Which of 12 crystals that contain sulfur has a minimum direct gap of 2.07 eV, within 0.09 eV? The minimum direct gap is calculated with MS2 in GPAW, one candidate at a time. Structures were relaxed beforehand with PBEsol. The following table gives the known mean atomic mass of each candidate.

| candidate | mean atomic mass (u) |
|---|---|
| Li2AuAsS4 (P-42m) | 51.8 |
| MgScS2I (I-4m2) | 52.1 |
| Pb3TeSeS (P3m1) | 143.4 |
| In2Cu2SeS3 (C2) | 66.5 |
| AlCo3SnS2 (R-3m) | 55.2 |
| Zn5CdS6 (P3m1) | 52.6 |
| CdZnS2 (P3m1) | 60.5 |
| Cd2SeS (P-4m2) | 84.0 |
| LaSc2S4I (P4/mmm) | 60.5 |
| GaCu2BS4 (I-4) | 42.0 |
| AgAuS (Cmcm) | 112.3 |
| LiYS2 (R-3m) | 40.0 |

Earlier results for crystals that contain sulfur show that a higher mean atomic mass mostly goes with a smaller minimum direct gap. This guides the choice of candidates.

The first candidate is Cd2SeS, with a minimum direct gap of 1.13 eV.

The result lies below the target, so AlCo3SnS2 is tried next, as its mean atomic mass is lower (55.2 u). It gives 0.74 eV.

The rule of thumb fails for AlCo3SnS2, whose result lies further from the target. The mean atomic mass is not the only factor. With the result too low, I turned to LiYS2, which has a lower mean atomic mass (40.0 u), and obtained 3.32 eV.

The last two results, joined by a straight line, suggest a mean atomic mass of about 47.4 u. The nearest candidate still available is Li2AuAsS4 at 51.8 u. It gives 0.84 eV.

Drawing a straight line through the two most recent results points to a mean atomic mass of roughly 45.9 u. Among the candidates left, GaCu2BS4 lies closest, at 42.0 u, and its calculation returned 2.13 eV.

After five runs, GaCu2BS4 meets the target with 2.13 eV.